We look for the thickness of a film with (110) faces that brings the minimum direct gap of CdTe (zinc blende) to 1.07 eV (tolerance 0.04 eV), calculating with PBEsol in GPAW 26.7.0. The available settings are 4.6, 9.2, 13.8 and 18.4 Å, and no others.

We start at 4.6 Å and get 1.98 eV.

We started at the end of the range, and the result came out too high. That leaves settings on one side only. Next is 9.2 Å, which gives 1.44 eV.

That was the right way, though not far enough. A run further on, at 18.4 Å, gives 1.09 eV.

Good enough. The search is finished.